At which biaxial strain in the (100) plane does the density of Ga2Se3 (Cc) come to 4.89 g/cm³, within 0.01 g/cm³? This is answered with PBE in GPAW. The available runs are limited to -1.5, -1, -0.5 and 0 %.

The first setting is 0 %. It gives 4.77 g/cm³. The next run uses -1 % and gives 4.85 g/cm³. This choice follows from the last result, which was too low, and from the fact that stretching a crystal usually lowers its density. A linear estimate from the last two runs puts the target near -1.50 %. The closest available setting is -1.5 %, which gives 4.89 g/cm³. This is within the tolerance. The search ends here.